Search over pressure for a target Poisson's ratio of GaAs (zinc blende)

We look for the pressure that brings the Poisson's ratio of GaAs (zinc blende) to 0.2540, to within 0.0040, with PBEsol calculations run in VASP. The available settings are 0, 2, 4 and 8 GPa, and no others.

We start at 0 GPa and obtain 0.2429.
With the starting setting at one end of the range giving too low a value, all remaining candidates lie on one side. Running 4 GPa gives 0.2799.
From a straight line through the last two points, the target lies at about 1.2 GPa. At 2 GPa, the nearest available setting, the run gives 0.2632.
Result: no suitable setting. The target 0.2540 falls between the results of the adjacent settings 0 GPa and 2 GPa, both outside the tolerance. Best is 2 GPa, with 0.2632, and a linear estimate gives about 1.1 GPa.